Which biaxial strain in the (100) plane gives Mo4Te2SeS5 (Cm) a minimum direct gap of 0.667 eV? The tolerance is 0.010 eV. Runs with rev-vdW-DF2 in VASP settle this. Each run must use one of the settings -1.5, -0.75, 0, +0.75 and +1.5 %.

Starting at 0 % gives a value of 0.756 eV. This is too high. One run does not show which way to go. A second run at +0.75 % gives 0.673 eV. This is close enough to the target. No further runs are needed.